Target: a volume per atom of 12.18 Å³ for ScInO3 (R32), within 0.04 Å³. The setting varied is biaxial strain in the (0001) plane, and each run uses MACE-MPA-0 in MACE. No settings other than -4.5, -3, -1.5 and 0 % are available for calculation.

The first run, at -3 %, gives 12.25 Å³. Current value: too high. As stretching a crystal usually gives it more volume, the search turns to -4.5 %, which returns 12.06 Å³. No available setting gives 12.18 Å³ within the tolerance. The neighbouring settings -4.5 % and -3 % bracket it, and -3 % is the closer, with 12.25 Å³. On a straight line between them, the target is reached at about -3.6 %.